The question here concerns SiC (zinc blende): what thickness of a hydrogen-capped film with (110) faces brings its band gap to 2.192 eV, give or take 0.050 eV? Calculations with r2SCAN, carried out in VASP, provide the answer. Before these calculations, the crystal structures had been relaxed with a different method, namely PBEsol. A run is possible at each of 4.6, 7.7, 10.8 and 13.9 Å, and these are the only settings we can use.

At 13.9 Å, the initial run gives a value of 2.042 eV. An extreme setting was used for the first run, and the value it produced is too low. This leaves settings on one side only, and the natural next step is 7.7 Å. That run gives 2.442 eV. The target lies between the results at 7.7 Å and 13.9 Å, so the next run is at 10.8 Å, between the two. It gives 2.181 eV. This lies within the tolerance of the target, so the search ends here.